Adjusting biaxial strain in the (110) plane to reach a target minimum direct gap for LiH2N (I-4)

The question is which biaxial strain in the (110) plane brings the minimum direct gap of LiH2N (I-4) to 5.14 eV, within 0.01 eV. It is answered by HSE06@PBE calculations carried out with GPAW. All structures used here had previously been relaxed with r2SCAN. Runs are available at -4.5, -3, -1.5 and 0 % and at no intermediate or further settings.

A first run at 0 % results in 4.99 eV.

The first run used a setting at one end of the available range, and the result was too low. Only settings on one side are therefore left, and -3 % was run next. It gave 5.14 eV. Since this is close enough to 5.14 eV, the search is complete.